The aim is to locate the biaxial strain in the (001) plane for which the in-plane stress of TaPb2BiO6 (Amm2) comes to 0.59 GPa within 0.10 GPa, using MACE-MPA-0 in MACE 0.3.16. Only -1, -0.5, +0.5 and +1 % are available as settings for the runs.

The search begins at -1 %, which gives -1.16 GPa. At this point the result is too low. We know that more stretching needs more tensile stress, so the search moves to +0.5 %, and that run gives 0.53 GPa. That meets the target within the tolerance, so we can stop here.